**Finding the right share of O replaced by S for a target lattice parameter a in Li2O (antifluorite)**

Using PET-MAD-S 1.6 in UPET 0.3.1, I looked for the share of O replaced by S at which the lattice parameter a of Li2O (antifluorite) equals 5.439 Å to within 0.060 Å. The settings available to me were limited to 0, 25, 75 and 100 %.

The first calculation, at 25 %, comes out at 4.882 Å. The result is too low, and I do not yet know which way to turn. At 0 %, I get 4.573 Å. By a straight line through the last two points, the target should lie around 70 %. At 75 %, the nearest setting, the result is 5.425 Å. This is within the tolerance, so the search is over.

Laid out in one place, and in the order in which they were made, the runs look like this.

| share replaced (%) | a (Å) |
|---|---|
| 25 | 4.882 |
| 0 | 4.573 |
| 75 | 5.425 |